# Selecting from crystals of space group P4/mmm that contain oxygen by density

Among 13 crystals of space group P4/mmm that contain oxygen, the aim is a density of 7.871 g/cm³ within 0.100 g/cm³. Candidates are calculated one after another with LAK in VASP 6.6.1.

Below, each candidate appears with its known mean atomic mass.

| candidate | mean atomic mass (u) |
|---|---|
| BaSrHf2O6 | 67.79 |
| Sr2NbInO6 | 47.90 |
| HfTiPb2O6 | 73.68 |
| La2LuAlO6 | 57.58 |
| CrMoO6 | 30.49 |
| SrTi2PbO6 | 48.65 |
| BaCaZr2O6 | 45.59 |
| NaLaZr2O6 | 44.03 |
| BaZr2PbO6 | 62.30 |
| MgZnO2 | 30.42 |
| Ba2ZrHfO6 | 64.04 |
| CrTeO6 | 34.45 |
| Mg3ZnO4 | 25.29 |

Guiding the choice is a trend seen in earlier results for crystals of space group P4/mmm that contain oxygen: a higher mean atomic mass mostly goes with a higher density.

First comes NaLaZr2O6, whose density comes out as 5.136 g/cm³. The next candidate, HfTiPb2O6, has a higher mean atomic mass (73.68 u), as the last result was too low. It gives 9.112 g/cm³. The last two results, joined by a straight line, point to a mean atomic mass of about 64.43 u. Taking Ba2ZrHfO6 (64.04 u), the closest remaining, gives 7.056 g/cm³. From a linear estimate through the last two results, the target lies near a mean atomic mass of 67.86 u. The closest remaining candidate is BaSrHf2O6, at 67.79 u, which gives 7.808 g/cm³. The target of 7.871 g/cm³ is met within the tolerance by this crystal, and no further candidates are needed.